Which of 12 crystals that contain oxygen has a volume per atom of 10.408 Å³, within 0.100 Å³? We calculate the volume per atom for one candidate at a time with PET-MAD-S 1.6 in UPET 0.3.1. The mean atomic mass of every candidate is known in advance. It is listed below.

| candidate | structure | mean atomic mass (u) |
|---|---|---|
| HfO2 | P4_2/nmc | 70.2 |
| AlHO2 | Pmn2_1 | 15.0 |
| TiSnO4 | Pnc2 | 38.4 |
| Zr2SiGeO8 | Cmm2 | 34.3 |
| Li3VO4 | Pmn2_1 | 17.0 |
| ScAlO3 | Pnma | 24.0 |
| ScTiBi2O6 | R3 | 60.7 |
| Zr3HfO8 | P-4m2 | 48.3 |
| Li2NbSbO6 | R3 | 32.5 |
| TiO2 | C2/m | 26.6 |
| TaNbO4 | Pmn2_1 | 56.3 |
| Ir3RuO8 | Immm | 67.1 |

For crystals that contain oxygen, earlier results show that a higher mean atomic mass mostly goes with a larger volume per atom. This guides the choice. The first calculation, for AlHO2, gives a volume per atom of 7.066 Å³. The result falls short of the target, so a higher mean atomic mass is needed. ScTiBi2O6 has 60.7 u and gives 12.930 Å³. A straight line through the last two results puts the target at a mean atomic mass of about 41.0 u. The closest remaining candidate is TiSnO4, at 38.4 u. It gives 11.116 Å³. A linear estimate from the last two points gives a mean atomic mass of about 29.7 u. Of those left, Li2NbSbO6 comes nearest, with 32.5 u. It gives 10.396 Å³. This crystal fits. No further candidate is needed.